The effective hole mass is to be 0.305 mₑ, within 0.020 mₑ, for one of 12 crystals that contain arsenic. Candidates are calculated singly with LDA, using Quantum ESPRESSO 7.5. Before these calculations, the structures were relaxed with PBE.

Earlier calculations give the band gap of each candidate, listed below.

| candidate | structure | band gap (eV) |
|---|---|---|
| PbSbAsO6 | P312 | 1.882 |
| Al4As3P | P3m1 | 1.512 |
| Al3AsP2 | Pmm2 | 1.179 |
| Al3In3SbAs3P2 | P31m | 0.391 |
| Al2AsP | R3m | 1.304 |
| BAs | wurtzite | 1.084 |
| AlIn2AsP2 | P3m1 | 0.578 |
| AlGa2As2P | I-4m2 | 0.865 |
| AlCuAsBr | I2_12_12_1 | 0.933 |
| Al4AsP3 | Amm2 | 1.230 |
| Ga5As2P3 | R3m | 0.589 |
| Al3As2P | I-4m2 | 1.378 |

Earlier results suggest that, for crystals that contain arsenic, a larger band gap usually comes with a larger effective hole mass, so we choose accordingly. The first candidate is Al3In3SbAs3P2. Its effective hole mass comes out at 0.101 mₑ. The value is too low. Moving to a larger band gap, AlGa2As2P (0.865 eV) gives 0.134 mₑ. Too low, so Al4AsP3 is tried next, with its larger band gap of 1.230 eV. Result: 0.290 mₑ. We have found the crystal matching 0.305 mₑ, after three runs.